## Search of crystals that contain magnesium for a given effective electron mass

Goal: among 10 crystals that contain magnesium, find one with an effective electron mass of 0.15 mₑ, within 0.01 mₑ. Effective electron mass is calculated one candidate at a time with PBEsol in VASP. For each candidate, band gap is already known from earlier calculations:

| candidate | band gap (eV) |
|---|---|
| SrMgHf2O6 (I-42m) | 3.67 |
| MgZn3F8 (Immm) | 3.94 |
| Mg5Zn2O7 (Immm) | 2.49 |
| Mg5HgSe2S4 (P3m1) | 1.21 |
| Mg2Cd3TeS4 (I-4m2) | 0.86 |
| MgZnF4 (I4_1md) | 4.55 |
| CaMgTe2 (P3m1) | 2.26 |
| Mg2BeCd2HgSe6 (Pm) | 1.02 |
| MgZrO3 (Pnma) | 4.03 |
| CaMg2ZnCd2O6 (Cm) | 1.23 |

Among crystals that contain magnesium, earlier results link a larger band gap to a larger effective electron mass in most cases. The search uses this to pick the next candidate.

The first crystal calculated is CaMgTe2, with an effective electron mass of 0.21 mₑ. The result is above target, so CaMg2ZnCd2O6, with a smaller band gap of 1.23 eV, is next. It gives 0.25 mₑ. CaMg2ZnCd2O6 moves away from the target despite its band gap. The rule of thumb is only rough. Result too high. Next candidate Mg2Cd3TeS4, band gap 0.86 eV, smaller than before. Result 0.15 mₑ. Match found after three runs: this is the crystal that was sought.